This section records a search among 11 crystals that contain cadmium for one with a formation energy of -0.5198 eV/atom, within 0.0600 eV/atom. Each candidate was calculated in turn with PBEsol in VASP. Values of the volume per atom from earlier calculations are available for all candidates. They are listed here.

```
candidate    structure  volume per atom (Å³)
MgZnCd2O4           Pm                13.778
Zn2Cd4Te5Se       Pmm2                31.029
MgAlIn3CdO8        R3m                12.546
MgCd3O4           P3m1                15.219
CdCu3S4           Amm2                19.270
MgZnCd2Se4        Imm2                26.192
MgCdW2O6        Pmn2_1                10.818
Cd4HgS5             Cm                24.949
Cd3Au9Sn2Pb         R3                20.942
Cd3PbS4            R3m                26.917
AlCdAuO4           R3m                12.367
```

I relied on a trend seen in earlier results for crystals that contain cadmium: where the volume per atom is larger, the formation energy is mostly higher as well. My first calculation was for MgCd3O4. The result is -1.4102 eV/atom. Since the result is too low, the next candidate has a larger volume per atom. I chose Cd4HgS5 (24.949 Å³), which gives -0.5292 eV/atom. So this is the crystal that the search was meant to find, reached after two runs.